We want to find the biaxial strain in the (010) plane at which LaGaO3 (Imma) has a mean nearest-neighbour distance of 2.063 Å, give or take 0.001 Å. To find it, we run r2SCAN+D4 in the unnamed code. Runs exist for -0.75, 0, +0.75 and +1.5 %. Those are the only settings we can pick from.

We start at 0 % and get 2.054 Å.

The value so far is too low. We know that stretching a crystal usually moves its atoms apart, so the next setting should lie on the side that corrects this. That points to +1.5 %, which gives 2.063 Å.

Since this is within the tolerance of the target value, there is no need for another run.